The question is at which strain along [0001] under uniaxial stress the maximum zone-centre phonon frequency without LO shift of Al2O3 (R-3) reaches 718 cm⁻¹, within 1 cm⁻¹. Calculations with PBEsol in the unnamed plane-wave code are used to answer it. No settings other than -1, 0, +1 and +2 % could be computed in this series.

At +2 %, the result was 712 cm⁻¹. Because the first run was made at the extreme setting and its result was too low, the search can proceed in one direction only. The run at 0 % followed and gave 725 cm⁻¹. According to a linear estimate based on the last two runs, the target lies at about +1.1 %. The nearest possible setting is +1 %, and it gave 718 cm⁻¹. The target is thus met within the tolerance, and the search concludes.